## Finding a crystal with the required lattice parameter a among crystals with the Heusler structure that contain iridium

Find which of 8 crystals with the Heusler structure that contain iridium has a lattice parameter a within 0.009 Å of 6.023 Å. Each candidate is calculated in turn, using LDA in VASP. The candidates are listed below with their mean atomic mass, which is known beforehand.

```
candidate  mean atomic mass (u)
LiIr2Si                   104.9
TiZnIr2                   124.4
Al2PtIr                   110.3
Al2RhIr                    87.3
Al2CuIr                    77.4
LiGa2Ir                    84.7
LiIn2Ir                   107.2
Al2CoIr                    76.3
```

Among crystals with the Heusler structure that contain iridium, a higher mean atomic mass has mostly gone with a larger lattice parameter a in earlier results, and we use this to choose.

We begin with Al2RhIr, which gives 5.933 Å.

Since the value falls short of the target, we choose a higher mean atomic mass: LiIr2Si (104.9 u), which gives 5.740 Å.

For LiIr2Si the value moved the wrong way, so the mean atomic mass is clearly not the only factor. The search carries on. Since the value falls short of the target, we choose a higher mean atomic mass: TiZnIr2 (124.4 u), which gives 6.021 Å.

This is the crystal we were looking for, so the search ends here.